# A search for a wanted density among crystals of space group P-3m1 that contain carbon

There are 14 crystals of space group P-3m1 that contain carbon to choose from. The aim is a density of 3.13 g/cm³, within 0.40 g/cm³. Candidates are calculated one after the other with SevenNet-l3i5 in SevenNet 0.13.0.

For every candidate, the mean atomic mass is known beforehand. The following table gives it.

| candidate | mean atomic mass (u) |
|---|---|
| Hf3Ta3Al6C10 | 61.83 |
| HfV2C3 | 52.73 |
| CaAl2C2 | 23.61 |
| MgAl2C2 | 20.46 |
| Hf8Al4CN3 | 99.37 |
| Ta2Nb4C3 | 85.51 |
| HfW2C3 | 97.03 |
| HfTaC2 | 95.87 |
| Al2PbC2 | 57.04 |
| Zr3Mo3Si2C4 | 55.48 |
| Sc3C2F | 29.65 |
| TiWCN | 64.43 |
| HfMo2C3 | 67.74 |
| TiTaAlC | 66.95 |

Earlier results for crystals of space group P-3m1 that contain carbon help here. In them, mean atomic mass and density mostly increase together. The choice of candidate follows from this.

Al2PbC2 is the first candidate. It gives a density of 6.40 g/cm³. The value lies above the target. So the next candidate should have a lower mean atomic mass. We take Sc3C2F, whose mean atomic mass is 29.65 u. The result is 3.68 g/cm³. By a straight line through the last two results, the target lies near a mean atomic mass of 24.11 u. We take CaAl2C2, whose mean atomic mass of 23.61 u is closest among those left. It gives 2.96 g/cm³. This crystal meets the target within the tolerance. No further candidates are needed.